## Finding the share of N replaced by C that gives Ti2N (I4_1/amd) a chosen lattice parameter b

Here the share of N replaced by C serves as the setting to be tuned. The goal is a lattice parameter b of 5.959 Å for Ti2N (I4_1/amd), within 0.007 Å, as calculated with PBEsol in Quantum ESPRESSO 7.5. Runs could be carried out at 0, 25, 50, 75 and 100 % and at no other setting.

The search begins at 0 %, which gives 5.809 Å.

The first run was made at an extreme setting. Its result was too low. This left only the settings on one side as candidates. The next choice was 25 %, which gave 5.840 Å.

The result moved toward the target without reaching it. A run further along, at 50 %, gives 5.880 Å.

A linear estimate from the last two results points to about 99 %. The run at 100 %, the closest available setting, gives 5.958 Å.

The target was 5.959 Å, and this result lies within the tolerance. The search therefore ends.